Crystals of space group C222_1: screening by effective electron mass

Candidates are 8 crystals of space group C222_1. Want effective electron mass at 0.54 mₑ, within 0.02 mₑ. PBEsol in SIESTA, one at a time. Earlier calculations give the band gap of each candidate. They are listed below.

\begin{tabular}{lr}
\hline
candidate & band gap (eV) \\
\hline
Ga2InP3 & 1.331 \\
Li2AlGaO4 & 3.769 \\
Ga2InN3 & 0.865 \\
LaSb3O9 & 1.668 \\
AlGaInAs3 & 0.588 \\
TaAl3O7 & 2.793 \\
Si2Ge3Sn & 0.453 \\
LaAs3O9 & 2.913 \\
\hline
\end{tabular}

Earlier results on crystals of space group C222_1: band gap and effective electron mass mostly rise together. A larger band gap usually means a larger effective electron mass. This guides which candidate to try.

Ga2InN3 first. Result: 0.10 mₑ.

This is below the target, so a crystal with a larger band gap is next: LaAs3O9, with 2.913 eV. It gives 0.69 mₑ.

Too high. Next comes TaAl3O7, whose band gap is smaller at 2.793 eV. Its result is 0.79 mₑ.

TaAl3O7 moved away from the target, against the rule of thumb. So band gap is not all that counts. Search continues. Over target, so smaller band gap next. Candidate LaSb3O9, band gap 1.668 eV. Result: 0.53 mₑ.

The crystal we looked for is found. The search ends.